Goal: the biaxial strain in the (001) plane at which the mean nearest-neighbour distance of TaNbAs2 (Imm2) reaches 2.605 Å, within 0.001 Å. Calculations with PBEsol in VASP answer this. Runs are possible only at -1, -0.5, 0, +0.5 and +1 %.

The first result, at +0.5 %, is 2.602 Å.

The value so far is too low. Since stretching a crystal usually moves its atoms apart, the next run used +1 %, which gave 2.605 Å.

This is within tolerance of the target, so the search ends.